In this section I try to find which of 11 crystals of three elements has a longitudinal speed of sound of 5.451 km/s to within 0.100 km/s, calculating the longitudinal speed of sound of one candidate after another with PET-OMat-S in UPET.

The following table summarises the mean nearest-neighbour distance of each candidate as known from earlier calculations.

\begin{tabular}{lr}
\hline
candidate & mean nearest-neighbour distance (Å) \\
\hline
HfTi2Te3 (P-62c) & 2.829 \\
Mn2NiAu (P4/mmm) & 2.599 \\
Y5Al3N8 (C2/m) & 2.110 \\
Ta4MoC5 (R-3m) & 2.220 \\
ZrNbN2 (C2/m) & 2.229 \\
Cu2BiSb (P-6m2) & 2.658 \\
MoSnO4 (I4\_1md) & 2.053 \\
InNi2Sb (P4/mmm) & 2.767 \\
KZnF3 (cubic perovskite) & 2.236 \\
Si2PbN4 (I-42d) & 1.813 \\
Ta2VC3 (P-3m1) & 2.176 \\
\hline
\end{tabular}

Earlier results for crystals of three elements show that those with a larger mean nearest-neighbour distance mostly have a lower longitudinal speed of sound, and this trend was used to guide the choice of candidates.

1. I started with InNi2Sb, and its longitudinal speed of sound comes out as 3.639 km/s.
2. Because the last result is too low, KZnF3 was taken next, as its mean nearest-neighbour distance of 2.236 Å is smaller, and the calculation gives 5.470 km/s.

This value is sufficiently close to the target, so this crystal is the one the search was aiming for.